This search asks which biaxial strain in the (001) plane gives Li2TiSiO5 (P4/nmm) a band gap of 3.257 eV, with a tolerance of 0.005 eV. The answer comes from a series of calculations with PBE in SIESTA. Only -0.75, 0, +0.75 and +1.5 % are available as settings for the runs, and any answer must be chosen from among them.

Our first calculation, at 0 %, yields 3.242 eV.

The value is below the target. Since one run does not show the direction, we try +1.5 % next and get 3.186 eV.

If we draw a straight line through the two most recent results, it meets the target near −0.40 %. We therefore run at −0.75 %, the closest available setting, and get 3.267 eV.

The target 3.257 eV lies between the results for −0.75 % and 0 %, which are neighbouring settings, yet neither result falls within the tolerance. The closer of the two is −0.75 %, with 3.267 eV. A straight line between the two results would reach the target at about −0.45 %.